Using vdW-DF-cx in SIESTA, I searched for the biaxial strain in the (0001) plane that brings the maximum zone-centre phonon frequency without LO shift of MgZn2O3 (P3m1) to 602.22 cm⁻¹, within 1.00 cm⁻¹. The available settings are -0.75, 0, +0.75 and +1.5 %. No runs are possible between or beyond these values.

The first run, at +0.75 %, gave 585.06 cm⁻¹. The result lies below the target, but one run says nothing about the direction, so I added a run at -0.75 %. That gave 602.52 cm⁻¹. Since this lies within the tolerance, no further runs were needed. The search took two runs in total.